We search for the biaxial strain in the (0001) plane that brings the mean nearest-neighbour distance of HfTi2CN2 (P3m1) to 2.205 Å ± 0.002 Å. All runs use vdW-DF2 in SIESTA. The available settings are -1, 0, +1 and +2 %. No other settings can be run.

At 0 %, the first run gives 2.216 Å.

The value so far is too high. Since stretching a crystal usually moves its atoms apart, the next setting is -1 %. It gives 2.205 Å.

The target is met within the tolerance, and the search is complete.